**Looking through crystals that contain calcium for a set minimum direct gap**

Here are 12 crystals that contain calcium. We want one whose minimum direct gap comes to 5.24 eV, within 0.20 eV. Candidates are calculated one after another with HSE06@PBE in GPAW. The atomic positions and cells come from an earlier relaxation with PBEsol.

Before any calculation, the mean atomic mass of every candidate is at hand:

```
candidate,structure,mean atomic mass (u)
Ca2BiSbO6,C2/m,50.7
CaZnO2,I4_1/amd,34.4
BaCaS2,R-3m,60.4
CaAl2S4,spinel,31.8
CaCO3,Pnma,20.0
CaZr3Pb2O9,Amm2,58.1
CaCd2As2,P-3m1,82.9
CaLi2GeO4,I-42m,23.8
Ca2SiO4,P6_3mc,24.6
SrCaSn,Pnma,82.1
CaSnO3,cubic perovskite,41.4
CaSnF4,R-3m,39.1
```

The choice of candidates draws on a trend seen in crystals that contain calcium. There, a higher mean atomic mass mostly goes with a smaller minimum direct gap.

We start with CaAl2S4. The calculation gives 3.62 eV.

This is below the target. A candidate with a lower mean atomic mass should help, and CaLi2GeO4 has one, at 23.8 u. Its result is 6.19 eV.

Drawing a straight line through the last two results suggests a mean atomic mass of about 26.8 u. Next is Ca2SiO4, which comes nearest with 24.6 u. It returns 4.93 eV.

Here the search comes to an end. The results and the guiding rule suggest that the mean atomic mass of the wanted crystal lies between 23.8 u and 24.6 u. Every untried candidate lies outside that range. The best result, 4.93 eV, belonged to Ca2SiO4. That closes the search after three runs.